### Tuning the lattice parameter a of AuSn (NiAs type) by share of Au replaced by Ni

Using the unnamed code and r2SCAN+rVV10, a series of runs was performed on AuSn (NiAs type) to locate the share of Au replaced by Ni at which its lattice parameter a equals 4.006 Å within 0.020 Å. Runs can be carried out at 0, 16.7, 50, 83.3 and 100 % and at no other settings.

The value obtained at 100 %, the starting point, is 3.931 Å. The value from the first run, taken at an end of the range, was too low. Since the search cannot go further in that direction, it proceeds to 83.3 %, where the value is 4.003 Å. This agrees with the target of 4.006 Å within the tolerance, and the search ends after two runs.